How the lattice parameter b of TaW2CN2 (Cm) responds to share of N replaced by P

This search looks for the share of N replaced by P that brings the lattice parameter b of TaW2CN2 (Cm) to 2.9749 Å. A deviation of up to 0.0040 Å is accepted. All runs use SevenNet-l3i5 in SevenNet 0.13.0. The set of possible settings was limited to 0, 8.33, 16.67 and 25 %.

The starting point is 0 %. It gives 2.9222 Å.

Since the first setting lies at one end of the range, a result that is too low leaves only one side open. The search moves to 8.33 %. This run gives 2.9479 Å.

Fitting a straight line to the last two runs points to about 17.1 %. We take 16.67 % as the nearest option. The result is 2.9754 Å.

The tolerance is met, and the search stops after three runs.